**The minimum optical phonon frequency of crystals of four elements: picking a crystal that meets a target**

We are looking for a minimum optical phonon frequency of 27.2 cm⁻¹, within 4.0 cm⁻¹, among 12 crystals of four elements. The minimum optical phonon frequency is calculated for one crystal at a time, with PET-OMat-S in UPET 0.3.1.

Here is the bulk modulus of each candidate, taken from earlier calculations.

<table>
<tr><th>candidate</th><th>bulk modulus (GPa)</th></tr>
<tr><td>MnNi4Pt2Ru (Pmm2)</td><td>177</td></tr>
<tr><td>AlInB2Sb4 (Cm)</td><td>54</td></tr>
<tr><td>Ti6VC2N5 (R3m)</td><td>265</td></tr>
<tr><td>TaNbCo12Mo2 (P-6m2)</td><td>227</td></tr>
<tr><td>TaMoSi3Ge (Amm2)</td><td>177</td></tr>
<tr><td>LaInRh2Bi (I4mm)</td><td>79</td></tr>
<tr><td>Co4Ru2WMo (Amm2)</td><td>255</td></tr>
<tr><td>MgHg4Te2Se3 (R3m)</td><td>38</td></tr>
<tr><td>ScFe2BiO6 (R3)</td><td>137</td></tr>
<tr><td>ZrCr4Mo3N8 (Cm)</td><td>274</td></tr>
<tr><td>Fe4Ni2PdPt (Pmm2)</td><td>148</td></tr>
<tr><td>TiTaAlW (P4mm)</td><td>166</td></tr>
</table>

Earlier results for crystals of four elements show that those with a higher bulk modulus mostly have a higher minimum optical phonon frequency. We use this to guide the choice. We start with TiTaAlW, which gives 134.9 cm⁻¹. That's above the target. Next is AlInB2Sb4, whose bulk modulus is lower at 54 GPa, and it gives 26.7 cm⁻¹. That matches the target of 27.2 cm⁻¹, so the search ends with this crystal.